## Screening crystals that contain selenium for a target Debye temperature

Among 12 crystals that contain selenium, the aim is to find one with a Debye temperature of 166.27 K, within 5.00 K. The Debye temperature is calculated with Stillinger-Weber in LAMMPS 22 Jul 2025, one candidate at a time.

For each candidate the mean atomic mass is known in advance, as listed below.

| candidate | structure | mean atomic mass (u) |
|---|---|---|
| Cd6Te3Se2S | Pm | 104 |
| ZnCdSeS | Pmm2 | 72 |
| ZnHgSeS | Pmm2 | 94 |
| Zn2CdSe2S | P1 | 72 |
| Cd3Te2Se | I-4m2 | 112 |
| Cd4Te2SeS | P-42m | 102 |
| Cd4TeSeS2 | I-4 | 90 |
| Cd5Hg3Te6SeS | P1 | 128 |
| ZnCd3TeSe3 | Amm2 | 96 |
| CdHg2Se3 | Imm2 | 125 |
| Cd2Hg3Te4Se | C2 | 142 |
| Zn2Cd5Se6S | R3m | 86 |

Earlier results for crystals that contain selenium show that the mean atomic mass and the Debye temperature mostly move in opposite directions. This trend guides the choice of candidates.

The calculation begins with ZnCd3TeSe3 and yields 246.41 K. This result is too high. A crystal with a higher mean atomic mass is taken next. This is Cd5Hg3Te6SeS, with a mean atomic mass of 128 u, and it gives 180.69 K. A linear estimate based on the two most recent results suggests a mean atomic mass of about 135 u. The nearest remaining crystal is Cd2Hg3Te4Se, whose mean atomic mass is 142 u. It gives 163.15 K. This crystal is therefore the one sought, and the search ends.